For Si2GeO6 (C222), the biaxial strain in the (100) plane giving a band gap of 6.74 eV (within 0.02 eV) is determined by PBE0@PBE calculations in GPAW. Structural relaxation preceded these calculations and was done with PBEsol. Only the settings -3, -1.5, 0, +1.5 and +3 % are accessible to the calculations.

At 0 %, the first run yields 7.14 eV. This lies above the target. To find the direction, a second run is made at +3 %, which gives 6.75 eV. This is within tolerance of the target, 6.74 eV, and the search ends after two runs.